Goal: find the biaxial strain in the (001) plane at which the mean nearest-neighbour distance of MnCdSe2 (Cm) is 2.5698 Å, give or take 0.0010 Å. The calculations are done with PET-OMat-S in UPET. Only a fixed set of settings is available for runs, namely -1.6, -0.8, 0, +0.8 and +1.6 %.

Our first run is at 0 %, with a result of 2.5810 Å. Given that stretching a crystal usually moves its atoms apart, and with the last value too high, the search moves on to -0.8 %. That run gives 2.5753 Å.

A straight line through the last two runs reaches the target at about -1.57 %. The nearest available setting is -1.6 %, which gives 2.5693 Å. With that, the result is inside the tolerance and no further runs are needed.